Finding the biaxial strain in the (0001) plane that gives Si3Ge2Sn2C3 (R3m) a chosen mean nearest-neighbour distance

For Si3Ge2Sn2C3 (R3m), the goal is a mean nearest-neighbour distance of 2.066 Å, with a tolerance of 0.001 Å. The setting to vary is the biaxial strain in the (0001) plane, and each run is an LDA calculation in CP2K. The available runs cover -2, -1, 0, +1 and +2 % and nothing in between.

At 0 %, the first calculation yields 2.071 Å.

The value so far is too high. Since stretching a crystal usually moves its atoms apart, the next setting to try is -1 %, which gives 2.066 Å. With the target reached within the tolerance, no further runs are needed. In total the search took two runs.